For SrZrN2 (R-3m), I look for the biaxial strain in the (0001) plane at which the band gap comes to 0.271 eV, within 0.008 eV, using PBEsol in FLEUR. These values use structures that I first relax with HSE06. Keep in mind that the setup allows 0, +1.2, +2.4 and +3.6 % and nothing else.

I start at +3.6 % and get 0.368 eV. The first run was made at an extreme of the available settings, and the value obtained was too high. Only the settings on one side therefore remain, and +1.2 % is taken next. It gives 0.266 eV. This meets the target 0.271 eV within the tolerance, so no further runs are needed. By interpolation between the runs, the value would be exactly 0.271 eV at about +1.32 %.